Which of the crystals of two elements has the wanted maximum zone-centre phonon frequency without LO shift

Which of 13 crystals of two elements has a maximum zone-centre phonon frequency without LO shift of 190.9 cm⁻¹, within 20.0 cm⁻¹? We calculate the maximum zone-centre phonon frequency without LO shift one candidate at a time with r2SCAN in the unnamed code. We already have the mean nearest-neighbour distance of every candidate from earlier calculations. The table shows them.

| candidate | structure | mean nearest-neighbour distance (Å) |
|---|---|---|
| LaGa2 | I4_1/amd | 2.767 |
| Rb3As | P6_3/mmc | 3.533 |
| Ta2B | CdI2 type | 2.247 |
| Hf2Ni | I4/mcm | 2.682 |
| VZn3 | Cu3Au type | 2.673 |
| ZrTe | NiAs type | 2.931 |
| Pt2Mo | I4/mmm | 2.738 |
| NbZn2 | cubic Laves | 2.643 |
| Al3In | I4/mmm | 2.961 |
| ScAl | CsCl type | 2.918 |
| SnO2 | C222_1 | 1.928 |
| ThCu2 | P6/mmm | 2.701 |
| SnO2 | I4_1/amd | 2.055 |

In crystals of two elements, a lower maximum zone-centre phonon frequency without LO shift mostly goes with a larger mean nearest-neighbour distance, according to earlier results. This guides the search.

We start with VZn3, which gives 277.5 cm⁻¹. The value is above the target. We move to a larger mean nearest-neighbour distance and try LaGa2 (2.767 Å), which gives 236.1 cm⁻¹. This is too high, so we pick a crystal with a larger mean nearest-neighbour distance: ScAl, at 2.918 Å. It gives 294.2 cm⁻¹. ScAl goes the wrong way, against the rule of thumb. The mean nearest-neighbour distance alone does not decide the result. Since the result is too high, the next candidate has a larger mean nearest-neighbour distance: ZrTe, at 2.931 Å, giving 189.9 cm⁻¹. ZrTe reaches 189.9 cm⁻¹ and meets the target. In all, four runs were needed.